At which strain along [0001] under uniaxial stress does the mean nearest-neighbour distance of CuSn (NiAs type) reach 2.555 Å, within 0.004 Å? Calculations with PBEsol in the unnamed code answer the question. Calculations are available only at -4.5, -3, -1.5 and 0 %.

The search begins at 0 %, which gives 2.584 Å. The value found up to this point is too high. Stretching a crystal usually moves its atoms apart, so the search moves to -3 %, where the result is 2.546 Å. The target lies between the results at -3 % and 0 %, so the next run is at -1.5 %, between the two. It gives 2.566 Å. Neither -3 % nor -1.5 % gives a result within the tolerance, even though they are neighbours and the target of 2.555 Å lies between their results. The closer one is -3 %, at 2.546 Å. A straight-line estimate puts the target at about -2.3 %.